# The formation energy of crystals that contain lanthanum and the choice of a crystal

Among 11 crystals that contain lanthanum, we look for one whose formation energy is -0.680 eV/atom, to within 0.100 eV/atom. Each candidate is calculated in turn with PBE, using ABINIT 10.8.3.

Before any calculation, we have the mean atomic mass of each candidate, as listed below.

| candidate | mean atomic mass (u) |
|---|---|
| La3GaBr3 (Pm-3m) | 104 |
| LaYO3 (P3m1) | 55 |
| LaScSb4 (Amm2) | 112 |
| LaCl3 (P6_3/m) | 61 |
| LaYAl2O6 (R32) | 38 |
| LaScAl2O6 (P-3m1) | 33 |
| LaAlO3 (I4/mcm) | 43 |
| LaPd2As2 (I4/mmm) | 100 |
| Ba2LaTaO6 (P4/mmm) | 69 |
| LaLuAl2O6 (P-3m1) | 46 |
| LaAlO3 (R-3c) | 43 |

Among crystals that contain lanthanum, a higher mean atomic mass has mostly gone together with a higher formation energy in earlier results, and the search makes use of this.

The search starts with LaAlO3 (R-3c). Its formation energy is -3.278 eV/atom. The value falls short, so we pick LaScSb4, whose mean atomic mass is higher at 112 u. It yields -0.661 eV/atom. Since the result is within the tolerance, the search has found its crystal.